**Finding a suitable effective electron mass among crystals of two elements**

The task is to find, among 9 crystals of two elements, a crystal whose effective electron mass is 0.150 mₑ, to within 0.020 mₑ. Each candidate is calculated in turn with LDA in ABINIT 10.8.3. These calculations start from structures that had been relaxed with PBEsol, not with the method used for the values themselves.

The following table shows the minimum direct gap of the candidates, as found in earlier calculations.

\begin{tabular}{lr}
\hline
candidate & minimum direct gap (eV) \\
\hline
BN (zinc blende) & 8.79 \\
BaS3 (P-42\_1m) & 1.26 \\
GaP (zinc blende) & 1.67 \\
BaSe3 (P-42\_1m) & 0.95 \\
Cs3Sb (Fm-3m) & 1.04 \\
Li3P (P6\_3/mmc) & 2.03 \\
CuI (zinc blende) & 1.07 \\
CaF2 (fluorite) & 7.33 \\
SnC (P6\_3mc) & 0.93 \\
\hline
\end{tabular}

In earlier results for crystals of two elements, the minimum direct gap and the effective electron mass have mostly risen together, so that a larger minimum direct gap usually means a larger effective electron mass. We follow this pattern when choosing the next candidate.

First we calculate CaF2 and obtain 0.548 mₑ. Too high. SnC, with a smaller minimum direct gap of 0.93 eV, comes next. It yields 0.094 mₑ. Joining the last two results with a straight line points to a minimum direct gap near 1.72 eV. The closest remaining candidate is GaP, at 1.67 eV, which yields 0.313 mₑ. A straight line through the last two results puts the target at a minimum direct gap of about 1.12 eV. Of the remaining candidates, CuI comes nearest, with 1.07 eV, and gives 0.134 mₑ. Since the result lies within the tolerance of the target, this is the crystal we were searching for.